**Target change in volume per atom in mercury-doped crystals**

Search among 13 mercury-doped crystals for a change in volume per atom of 0.561 % (tolerance 0.100 %). Each candidate run separately, r2SCAN in the unnamed plane-wave code.

Earlier calculations give the following distance to the site's neighbours for the candidates.

| candidate | crystal structure | defect | mean distance to neighbours (Å) |
|---|---|---|---|
| AlGa2N3 | Imm2 | Hg-doped, cell of 30 atoms | 2.22 |
| InAg6Sn | P4/mmm | Hg-doped, cell of 32 atoms | 2.98 |
| SrAlGaS4 | P4/nbm | Hg-doped, cell of 28 atoms | 2.50 |
| GaIn2SbAs2 | P3m1 | Hg-doped, cell of 36 atoms | 2.73 |
| ZnSiP2 | I-42d | Hg-doped, cell of 40 atoms | 2.51 |
| ThAl4C4 | I4/m | Hg-doped, cell of 27 atoms | 2.32 |
| AlIn3P4 | P-43m | Hg-doped, cell of 32 atoms | 2.55 |
| Ag2SiTe3 | Cmc2_1 | Hg-doped, cell of 36 atoms | 2.87 |
| LiNbO3 | R-3 | Hg-doped, cell of 40 atoms | 2.45 |
| InAgS2 | Fdd2 | Hg-doped, −1% biaxial strain in the (110) plane, cell of 32 atoms | 2.62 |
| GaInP2 | Pmn2_1 | Hg-doped, cell of 32 atoms | 2.53 |
| AlAs | rock salt | Hg-doped, cell of 32 atoms | 2.76 |
| MgZn2CdS4 | P3m1 | Hg-doped, cell of 32 atoms | 2.52 |

Earlier results for mercury-doped crystals show that a larger distance to the site's neighbours mostly goes with a smaller change in volume per atom. This guides the choice of candidates here.

Start with Hg-doped AlGa2N3: 2.746 %.

Above target. The next candidate, Hg-doped AlIn3P4, has a larger distance to the site's neighbours of 2.55 Å and returns 1.252 %.

Linear estimate puts the distance to the site's neighbours at about 2.70 Å, so Hg-doped GaIn2SbAs2 (2.73 Å) is next. It gives 0.555 %.

This crystal fits. No further candidates checked.